# Which of the crystals that contain zinc meets a target effective electron mass

This search uses LDA in SIESTA 5.4.2 to calculate the effective electron mass of 10 crystals that contain zinc, one at a time, until one comes to 0.126 mₑ within 0.008 mₑ. Structure relaxation was done separately, with PBEsol, ahead of the calculations reported here. Each candidate's band gap is available from earlier work, summarised here:

```
candidate,structure,band gap (eV)
ZnSnO3,C2/m,1.432
Zn2SiO4,I-42d,2.883
Zn2GeSnN4,Pc,1.038
Mg3Zn3CdHg5S12,P31m,0.825
ZnHgS2,P3m1,0.447
Zn3PbTe4,P6_3mc,0.326
Zn2SiGeN4,Pc,2.940
Zn2CdHgS4,P3m1,0.736
Zn2Al3GaO8,Cm,2.480
MgZnSe2,P3m1,1.667
```

In earlier results for crystals that contain zinc, a larger effective electron mass mostly came with a larger band gap, so the band gap serves as a guide. For the first candidate, Zn2SiO4, the calculated effective electron mass is 0.337 mₑ. That is too high, so a crystal with a smaller band gap is next: Zn2CdHgS4, whose band gap is 0.736 eV. It gives 0.106 mₑ. Joining the last two results with a straight line suggests a band gap near 0.922 eV. Among those left, Mg3Zn3CdHg5S12 is nearest with 0.825 eV. It comes out at 0.109 mₑ. Since the value falls short, we turn to Zn2GeSnN4, with a larger band gap of 1.038 eV. The result is 0.126 mₑ. That is a match, which ends the search after four runs.